At which biaxial strain in the (10-10) plane does the volume per atom of MoBr3 (P6_3/mcm) reach 27.96 Å³, within 0.05 Å³? Calculations with PBE+D3(BJ) in VASP answer this. No setting other than -0.8, 0, +0.8 and +1.6 % can be run.

Starting at +1.6 %, we obtain 28.68 Å³.

The value so far is too high. Since stretching a crystal usually gives it more volume, the next setting is 0 %, which gives 27.99 Å³. This lies close enough to the target of 27.96 Å³, and the search is complete after two runs.